Among 12 palladium-doped crystals, a crystal with a substitution energy of 4.0 eV is sought, within a tolerance of 0.2 eV. Each candidate is calculated in turn, with MACE-MPA-0 in MACE 0.3.16.

The candidates and their distance to the site's neighbours, as obtained in earlier calculations, are as follows.

| candidate | crystal structure | defect | mean distance to neighbours (Å) |
|---|---|---|---|
| Al3NiCu | P3m1 | Pd-doped, cell of 45 atoms | 2.628 |
| CoNiSi4 | Pmmn | Pd-doped, cell of 24 atoms | 2.487 |
| AlCu | NiAs type | Pd-doped, cell of 36 atoms | 2.714 |
| AuSb2 | Pa-3 | Pd-doped, cell of 24 atoms | 2.736 |
| Pt | fcc | Pd-doped, cell of 27 atoms | 2.806 |
| Ni | fcc | Pd-doped, cell of 27 atoms | 2.542 |
| LiNbO3 | R3c | Pd-doped, cell of 40 atoms | 2.029 |
| HfNi2 | cubic Laves | Pd-doped, cell of 24 atoms | 2.533 |
| SiC | P6_3mc | Pd-doped, cell of 48 atoms | 2.079 |
| Fe | bcc | Pd-doped, cell of 32 atoms | 2.560 |
| FeNi3 | Cu3Au type | Pd-doped, cell of 32 atoms | 2.565 |
| PtRu2 | R32 | Pd-doped, cell of 24 atoms | 2.754 |

The choice is guided by a trend seen in earlier results for palladium-doped crystals: where the distance to the site's neighbours is larger, the substitution energy is mostly lower.

First, Pd-doped HfNi2 was calculated, giving 0.0 eV. Too low. Following the rule of thumb, Pd-doped SiC was chosen next for its smaller distance to the site's neighbours of 2.079 Å, and it gave 4.0 eV. This identifies the crystal in question, and no further candidates were examined.